Selecting from crystals of space group F-43m by transverse speed of sound

Which of 9 crystals of space group F-43m has a transverse speed of sound of 2.267 km/s, to within 0.050 km/s? Each candidate is calculated in turn with PET-OMat-S in UPET 0.3.1. For each candidate, the mean atomic mass is known in advance:

| candidate | mean atomic mass (u) |
|---|---|
| AlNiRhRu | 72 |
| SiGe5N8 | 36 |
| Ga7InSb8 | 99 |
| MgZrTlAg | 107 |
| Hf5SiN8 | 74 |
| LuZnInNi | 103 |
| BaLiTiH6 | 22 |
| NbCo4W | 85 |
| TiCoPtMo | 99 |

The choice is guided by earlier results for crystals of space group F-43m: in these, the transverse speed of sound is mostly lower where the mean atomic mass is higher.

First, NbCo4W is calculated: 3.183 km/s. The value is above the target. The next candidate has a higher mean atomic mass: MgZrTlAg, at 107 u, which gives 1.567 km/s. This is too low, so a crystal with a lower mean atomic mass is tried next: Ga7InSb8, whose mean atomic mass is 99 u. It gives 2.235 km/s. With this result the crystal sought has been found, and the search ends.